This search targets an effective electron mass of 0.086 mₑ (within 0.020 mₑ) among 10 crystals that contain aluminium. I calculate candidates one by one with vdW-DF-cx in SIESTA. The table gives the minimum direct gap of every candidate, as obtained in earlier calculations.

| candidate | minimum direct gap (eV) |
|---|---|
| Al2Ga2InP5 (Imm2) | 1.512 |
| Sc2AlGaO6 (Cm) | 3.823 |
| LiHfAlPd (F-43m) | 1.217 |
| La2AlInO6 (R-3) | 4.084 |
| Al3SbAs2 (P3m1) | 0.728 |
| AlInO3 (I4/mcm) | 0.688 |
| AlCdSbSe (R3m) | 0.530 |
| KAl2TlH8 (Cmmm) | 2.578 |
| AlGaIn2O6 (Cm) | 1.778 |
| InAlSb2 (P-4m2) | 0.429 |

For crystals that contain aluminium, earlier results indicate that the effective electron mass is mostly larger where the minimum direct gap is larger. This guides my choice. I start with AlInO3, whose effective electron mass comes out as 0.213 mₑ. The result exceeds the target. I therefore choose InAlSb2, whose minimum direct gap is smaller at 0.429 eV, and obtain 0.033 mₑ. A linear estimate from the last two points gives a minimum direct gap of about 0.505 eV. I therefore calculate AlCdSbSe, with 0.530 eV the closest remaining, and get 0.081 mₑ. I therefore take this crystal as the one I was looking for, since its result meets the target within the tolerance. In total I made three runs.